The target was a density of 2.621 g/cm³ for K6Si2O7 (P2_1/c), within 0.006 g/cm³, reached by varying the biaxial strain in the (100) plane. The calculations used CHGNet 0.3.0+D3(BJ) in the chgnet package. Runs were possible only at 0, +1.5, +3 and +4.5 %.

A first calculation at +1.5 % returned 2.573 g/cm³. The value so far was too low. Since stretching a crystal usually lowers its density, the next run used 0 %, which gave 2.617 g/cm³. This was close enough to 2.621 g/cm³ to end the search. In total it took two runs.